**Searching crystals that contain manganese for a chosen maximum atomic spin moment**

The question is which of 15 crystals that contain manganese has a maximum atomic spin moment of 3.229 μB, within 0.050 μB. The maximum atomic spin moment is calculated for one candidate at a time with PBE in GPAW 26.7.0.

Earlier calculations provide the volume per atom for all candidates. The table gives them.

| candidate | structure | volume per atom (Å³) |
|---|---|---|
| MnAuSb | half-Heusler | 22.382 |
| MnGaPt | P6_3/mmc | 15.091 |
| MnGaNi2 | I4/mmm | 12.204 |
| MnS | R-3m | 16.886 |
| MnGaNiPt | F-43m | 13.794 |
| MnNi2Sn | Heusler | 13.842 |
| MnGaFePt | F-43m | 13.425 |
| MnGa2S4 | I-4 | 22.507 |
| Mn2As | P4/nmm | 13.751 |
| Mn2CoPdSb2 | R3m | 18.135 |
| MnBiO3 | R3 | 12.654 |
| MnCu2 | Pnma | 12.578 |
| MnZnSe2 | R3m | 24.663 |
| Mn3Sb | Cu3Au type | 13.832 |
| Mn6Cu2CO | P4/mmm | 12.095 |

This search draws on earlier results for crystals that contain manganese. In those, the maximum atomic spin moment was mostly larger when the volume per atom was larger. The next candidate is chosen accordingly.

1. The first candidate is MnAuSb. Its maximum atomic spin moment comes out as 4.065 μB.
2. This is above the target. The next candidate should have a smaller volume per atom. The choice is MnS (16.886 Å³), which gives 4.039 μB.
3. The value is too high. The search moves to a smaller volume per atom. For Mn6Cu2CO, with 12.095 Å³, the result is 3.145 μB.
4. The last two results, joined by a straight line, suggest a volume per atom of about 12.545 Å³. Among those left, MnCu2 (12.578 Å³) is closest, and it gives 3.246 μB.

This result meets the target of 3.229 μB. The search ends with this crystal.